Looking among crystals that contain hafnium for a given volume per atom

Aim: find which of 10 crystals that contain hafnium reaches a volume per atom of 9.58 Å³, give or take 0.20 Å³. Method PBEsol+D3(BJ), program VASP 6.6.1, one crystal at a time.

The mean atomic mass of each candidate, known before the search:

| candidate | structure | mean atomic mass (u) |
|---|---|---|
| HfO2 | P4_2/mnm | 70 |
| HfO2 | P2_1/c | 70 |
| HfS2 | CdI2 type | 81 |
| HfO2 | fluorite | 70 |
| HfN | zinc blende | 96 |
| HfO2 | Pnma | 70 |
| HfH3 | I4/mmm | 45 |
| HfN | rock salt | 96 |
| HfO2 | P2_12_12 | 70 |
| HfB2 | P6/mmm | 67 |

For crystals that contain hafnium, earlier results suggest that the volume per atom is mostly larger where the mean atomic mass is higher. I pick candidates on that basis. Run 1 is HfO2 (P2_1/c), giving 11.07 Å³. That is above the target. I move to a lower mean atomic mass and take HfB2 (67 u), which gives 9.51 Å³. This is the crystal sought. Search finished after two runs.